## Determination of the biaxial strain in the (111) plane that yields a prescribed minimum direct gap in Mg3ZnTe4 (P-43m)

Calculations with r2SCAN in the unnamed plane-wave code are used to find the biaxial strain in the (111) plane for which Mg3ZnTe4 (P-43m) attains a minimum direct gap of 1.9 eV, to within 0.1 eV. The settings considered here are restricted to 0, +1.5, +3 and +4.5 %.

Starting at 0 %, the calculation gives 2.4 eV. The first calculation used the setting at one end of the range and gave a value above the target. The search was accordingly restricted to the remaining side, where +1.5 % yielded 2.3 eV. The last step went in the right direction but not far enough, so +4.5 % is tried next. It gives 1.9 eV. The result is therefore sufficiently close to the target of 1.9 eV, and no further runs were needed.